### On the dependence of the minimum direct gap of BN (Fmm2) on number of layers

The aim is to find, by calculation with HSE03 in VASP, the number of layers for which the minimum direct gap of BN (Fmm2) equals 5.829 eV within 0.030 eV. Geometries were taken from an earlier relaxation with rev-vdW-DF2. Calculations are available at 1, 2, 3 and 4 layers and at no other settings.

The first run, at 2 layers, gives 5.487 eV. This is too low. Since a single run does not show in which direction to move, a second run is made at 3 layers. It gives 5.297 eV. That step moved the value away from the target. The search therefore turns to the other side, to 1 layer, which gives 5.841 eV. That is close enough to the target of 5.829 eV, so no further run is needed.